This search asks at which strain along [111] under uniaxial stress LaAlO3 (cubic perovskite) reaches a density of 6.505 g/cm³, within 0.006 g/cm³. GPAW with SCAN supplies the values. The available runs use -1.6, -0.8, 0, +0.8 and +1.6 %, and nothing lies in between.

Starting at 0 %, we find 6.519 g/cm³. At this point the value is too high. The next run uses +1.6 %, because stretching a crystal usually lowers its density, and it gives 6.454 g/cm³. Between 0 % and +1.6 % the value crosses the target, so we calculate at +0.8 % next and find 6.487 g/cm³. Since 6.505 g/cm³ falls between the results of the adjacent settings 0 % and +0.8 %, and both lie outside the tolerance, no setting succeeds. The nearest is 0 % with 6.519 g/cm³. A linear estimate puts the target at roughly +0.35 %.